For Fe2MoB4 (Immm), the strain along [001] under uniaxial stress that gives a volume per atom of 8.25 Å³, within 0.01 Å³, is sought here with MACE-MPA-0 in MACE. Calculations can be carried out only at the following settings: -1.5, -0.75, 0, +0.75 and +1.5 %.

The first run, at 0 %, gives 8.19 Å³. At this stage the value is too low. Given that stretching a crystal usually gives it more volume, +1.5 % is the setting to try next, and it gives 8.25 Å³. Here the result falls within the tolerance, which concludes the search.